**Searching among crystals that contain selenium for a wanted volume per atom**

The question here was which of the 11 crystals that contain selenium reaches a volume per atom of 23.082 Å³ to within 0.500 Å³. I used PET-MAD-S 1.6+D3(BJ) in UPET and calculated the candidates one after the other. The candidates and their known mean atomic mass are given in the following table.

| candidate | structure | mean atomic mass (u) |
|---|---|---|
| Bi2TeSe2 | R-3m | 140.70 |
| Ga5InSe6 | Cm | 78.11 |
| Mo2SeS3 | P-6m2 | 61.18 |
| Sn3SeS5 | Cm | 66.16 |
| TiSn3SeS7 | P3m1 | 58.95 |
| Be4TeSe3 | P-43m | 50.07 |
| TiPtSe2S2 | Cm | 77.50 |
| In8Te3Se3S2 | Pm | 100.15 |
| WTeSe | C2/m | 130.14 |
| BiSb3Te3Se3 | Pm | 119.40 |
| Hf4TiSe10 | C2/m | 103.44 |

For crystals that contain selenium, earlier results suggest that the volume per atom is mostly larger when the mean atomic mass is higher. I used this rule to pick candidates. The first candidate I calculated was Ga5InSe6, and its volume per atom came out as 25.153 Å³. Since the result was above the target, I moved to a lower mean atomic mass and tried Sn3SeS5 (66.16 u), which gave 23.434 Å³. This crystal matches the target of 23.082 Å³ within the tolerance, which ended my search.